Using r2SCAN in the unnamed code, we seek the isotropic strain for which the pressure of Al (fcc) comes to 4.4 GPa, allowing a tolerance of 0.4 GPa. Runs were possible at -3, -2.5, -2, -1.5, -1 and -0.5 % and at no other settings, which limits the question to these points.

At -3 %, the initial run gives 10.3 GPa.
The value so far was too high. Because compressing the lattice raises the pressure, the next run used -2 %, which gave 6.4 GPa.
From the last two runs, a linear estimate puts the target at roughly -1.49 %. At -1.5 %, the closest setting available, the result is 4.6 GPa.
The value is therefore acceptable, and the search concludes after three runs in total.